## Setting the volume per atom of WMoN2 (P-3m1) by variation of biaxial strain in the (0001) plane

At which biaxial strain in the (0001) plane does the volume per atom of WMoN2 (P-3m1) reach 10.12 Å³, within 0.03 Å³? This is determined by calculations with PBEsol in VASP. The available settings are limited to 0, +1.2, +2.4 and +3.6 %.

The first run is made at 0 %. Result: 9.89 Å³. Because stretching a crystal usually gives it more volume, and the value obtained so far is too low, the search was moved to +1.2 %. This run gave 10.05 Å³.

The last step went the right way but not far enough, so +2.4 % is tried next. It gives 10.22 Å³. The target of 10.12 Å³ is bracketed by the results for +1.2 % and +2.4 %, and these settings are neighbours, but both results are outside the tolerance. The search therefore ends without a setting. The closest result is 10.05 Å³, obtained with +1.2 %. A straight line between the two results gives about +1.7 %.